Finding a crystal with a chosen Debye temperature among crystals that contain iridium

We calculate the Debye temperature of 11 crystals that contain iridium one by one with MACE-MPA-0 in MACE until one reaches 365 K within 7 K.

Earlier calculations give the volume per atom of each candidate, as the following table lists.

```
candidate        structure  volume per atom (Å³)
GaIr3           Cu3Au type                 14.62
Al2CuIr             P4/mmm                 13.38
V7Ir                I4/mmm                 13.48
IrWO5                 Amm2                 13.68
Ti3Al3Co2IrRu3        Imm2                 13.67
Co2Ir               I4/mmm                 12.32
ThInIr               P-62m                 22.87
TaCo2Ir             P4/mmm                 13.23
Pd2PtIrGe4              Pm                 16.40
RhIr3Sb4Se4             R3                 20.38
Hg2Ir2O7             Fd-3m                 12.69
```

The choice follows a trend from earlier results for crystals that contain iridium: where the volume per atom is larger, the Debye temperature is mostly lower.

We calculate V7Ir first and obtain 398 K. This is too high, so we turn to a crystal with a larger volume per atom: GaIr3, with 14.62 Å³, which gives 332 K. Drawing a straight line through the two latest results, we expect the target at a volume per atom of about 14.05 Å³. We take IrWO5, at 13.68 Å³ the closest left, and obtain 367 K. The result matches the target within the tolerance, which identifies this crystal as the one sought.